**Tuning the band gap of Ga3AlN4 (Pm) by biaxial strain in the (001) plane**

Target: a band gap of 2.491 eV within 0.007 eV for Ga3AlN4 (Pm). Variable: biaxial strain in the (001) plane. Calculations: PBEsol, Quantum ESPRESSO 7.5. Runs can be made only at -2.25, -1.5, -0.75 and 0 %.

First run, at 0 %: 2.392 eV. The starting setting was at one end of the range, and it fell short. Hence only settings on the opposite side are left, and -1.5 % is tried next, giving 2.489 eV. This is within the tolerance, and the search ends.